For MgGeN2 (Pna2_1), a mean nearest-neighbour distance of 1.875 Å is targeted, with a tolerance of 0.002 Å. The thickness of a film with (010) faces is varied, and each setting is calculated with MACE-MPA-0 in MACE 0.3.16. Each calculation must use one of the settings 6.7, 10, 13.3 and 16.6 Å. Settings outside this list are not available.

At 13.3 Å, the result is 1.906 Å.
This value is too high. A single run does not show which way to go, so a second run is made at 16.6 Å. It gives 1.911 Å.
The last step went the wrong way. The next run is at 10 Å, on the other side. It gives 1.896 Å.
The direction was correct, but the step was too short. At 6.7 Å, the result is 1.875 Å.
This value is within the tolerance. The search ends after four runs.

All runs are collected in the following table. They appear in the order in which they were carried out.

| thickness (Å) | mean nearest-neighbour distance (Å) |
|---|---|
| 13.3 | 1.906 |
| 16.6 | 1.911 |
| 10 | 1.896 |
| 6.7 | 1.875 |